# Screening crystals of three elements for a wanted maximum zone-centre phonon frequency without LO shift

Goal: among 11 crystals of three elements, find one whose maximum zone-centre phonon frequency without LO shift is 339.5 cm⁻¹, allowing 20.0 cm⁻¹ either way. We run PBEsol in the unnamed plane-wave code for one candidate at a time.

From previous calculations, we already know the volume per atom of every candidate. They are listed below.

| candidate | structure | volume per atom (Å³) |
|---|---|---|
| TiTaAl4 | Amm2 | 15.66 |
| NaNbO3 | P4mm | 12.38 |
| LaAu2B2 | I4/mmm | 15.53 |
| Al2CuIr | Heusler | 13.26 |
| AlIn2As3 | P3m1 | 26.31 |
| Al11InO17 | P6_3/mmc | 10.76 |
| WMoN2 | R3 | 9.86 |
| ZrTiSi2 | Pmmm | 15.81 |
| Ni2ReSn | Heusler | 13.62 |
| TaRuN | P4/nmm | 11.77 |
| MgZn3Te4 | P3m1 | 29.19 |

Earlier results for crystals of three elements show that those with a larger volume per atom mostly have a lower maximum zone-centre phonon frequency without LO shift. We use that to pick the next candidate.

Starting with NaNbO3, we get 645.9 cm⁻¹. To bring the value down, we choose a crystal with a larger volume per atom, namely ZrTiSi2 (15.81 Å³). The result is 373.6 cm⁻¹. That is too high, so we pick a crystal with a larger volume per atom next: AlIn2As3, whose volume per atom is 26.31 Å³. It gives 348.9 cm⁻¹. So this crystal matches within the tolerance, and the search stops here.